# Screening crystals of space group R32 for a particular band gap

Among 13 crystals of space group R32, the search is for a crystal with a band gap of 5.733 eV, allowing 0.200 eV. Each candidate's band gap is computed in turn with PBEsol in GPAW 26.7.0. The atomic positions and cell shapes come from a prior relaxation at the PBE level. The table below gives the known mean atomic mass of every candidate.

```
candidate	mean atomic mass (u)
LuGaO3	59
Ni3Se2	67
SrLu2SnO6	65
LaLuSc2O6	50
Ag3Au2Bi	154
Au5Bi	199
KBe2BO3F2	17
CsBe2BO3F2	28
LaSc2BO6	34
CaZrAl2O6	28
LaYGa2O6	46
Cr3Mo3Si2	63
RbBe2BO3F2	22
```

Among crystals of space group R32, previous calculations indicate that a higher mean atomic mass usually goes with a smaller band gap. This trend informs which candidate to examine next.

For LaLuSc2O6, the first crystal examined, the result is 3.698 eV.

With the value below the target, RbBe2BO3F2 is chosen for its lower mean atomic mass of 22 u. Its result is 5.849 eV.

This crystal fulfils the requirement, and no further candidates need to be examined.